# Matching a wanted defect formation energy within yttrium vacancies in crystals that contain yttrium

This search looks among 11 yttrium vacancies in crystals that contain yttrium for one whose defect formation energy equals 2.035 eV, within 0.500 eV. Candidates are calculated one after the other with PBEsol in the unnamed code. The following table gives the outward shift of the neighbours of the candidates, as obtained in earlier calculations.

```json
[
  {"candidate": "SmY", "crystal structure": "P-6m2", "defect": "Y vacancy (site 1 of 2), cell of 31 atoms", "mean outward shift of neighbours (Å)": -0.03},
  {"candidate": "LaY3O6", "crystal structure": "P3m1", "defect": "Y vacancy (site 2 of 3), cell of 29 atoms", "mean outward shift of neighbours (Å)": 0.24},
  {"candidate": "Y2Sc2Si3", "crystal structure": "P-6m2", "defect": "Y vacancy (3-fold site), cell of 27 atoms", "mean outward shift of neighbours (Å)": -0.30},
  {"candidate": "Y2CS", "crystal structure": "R-3m", "defect": "Y vacancy, cell of 27 atoms", "mean outward shift of neighbours (Å)": 0.13},
  {"candidate": "Y8C3N", "crystal structure": "R-3m", "defect": "Y vacancy (next to 2 C and 1 N), cell of 23 atoms", "mean outward shift of neighbours (Å)": 0.20},
  {"candidate": "Y8SbAs3Te4", "crystal structure": "R-3m", "defect": "Y vacancy (next to 3 As and 3 Te), cell of 31 atoms", "mean outward shift of neighbours (Å)": -0.01},
  {"candidate": "Y2TaNbO8", "crystal structure": "C2", "defect": "Y vacancy (site 2 of 2), cell of 23 atoms", "mean outward shift of neighbours (Å)": 0.15},
  {"candidate": "YC6", "crystal structure": "P6_3/mmc", "defect": "Y vacancy, cell of 41 atoms", "mean outward shift of neighbours (Å)": -0.06},
  {"candidate": "YCu2", "crystal structure": "Imma", "defect": "Y vacancy, cell of 23 atoms", "mean outward shift of neighbours (Å)": -0.03},
  {"candidate": "Y3Sc4InN8", "crystal structure": "Pmmm", "defect": "Y vacancy (site 2 of 3), cell of 31 atoms", "mean outward shift of neighbours (Å)": 0.11},
  {"candidate": "YBi", "crystal structure": "rock salt", "defect": "Y vacancy, cell of 31 atoms", "mean outward shift of neighbours (Å)": -0.07}
]
```

Earlier results for yttrium vacancies in crystals that contain yttrium show that those with a larger outward shift of the neighbours mostly have a higher defect formation energy. The next candidate is chosen with this in mind. The first calculation is for the Y vacancy in Y8SbAs3Te4. Its defect formation energy comes out as 2.744 eV. Because the value is too high, the search turns to the Y vacancy in SmY, which has a smaller outward shift of the neighbours (-0.03 Å). The calculation gives 1.821 eV. This crystal is the one that was looked for, so the search ends here.